Which biaxial strain in the (0001) plane gives MgZnSe2 (R-3m) a mean nearest-neighbour distance of 2.6743 Å, to within 0.0020 Å? Calculations with PBEsol in GPAW are used to find out. Consider only -1, 0, +1 and +2 %, since runs at any other setting are not possible here.

The first run, at 0 %, gives 2.6627 Å. The value so far is too low. Since stretching a crystal usually moves its atoms apart, the next setting is +2 %. It gives 2.6881 Å. A linear estimate based on the last two runs gives about +0.9 %. At +1 %, the nearest available setting, the result is 2.6753 Å. The value is accepted. In total, three runs were made.